We seek the share of Ni replaced by Pt at which Ta2Ni (I4/mcm) has a lattice parameter c of 4.98 Å, within 0.02 Å. The calculations use PET-OMat-S in UPET. The available settings are 0, 25, 50, 75 and 100 %. No others can be used.

First run: at 100 %, the value is 5.18 Å. An extreme setting was tried first. The value there is too high. Only one direction is left open. Setting 75 % is run next. It yields 5.12 Å. A linear estimate puts the target at about 17 %. The closest setting we can use is 25 %. This yields 4.94 Å. The results at 25 % and 75 % bracket the target. We try 50 %, which lies in between. The value is 4.99 Å. The run at 50 % gives 4.99 Å, which meets the target. In total, four runs were made. Between the runs, the value would be exactly 4.98 Å near 45.0 %.